To establish the biaxial strain in the (0001) plane that gives Cd2TeSe (R-3m) a strain normal to the plane of -1.4 %, within 0.2 %, a series of PBEsol calculations is run in CP2K 2026.2. Calculations are available only at -2.4, -1.2, +1.2 and +2.4 %.

At -2.4 %, the starting point, the calculation gives 2.4 %.

Because a crystal that is stretched in a plane usually gets thinner across it, a value that is too high points to +1.2 % as the next setting. This run gives -1.3 %.

With this result inside the tolerance, the search is complete after two runs.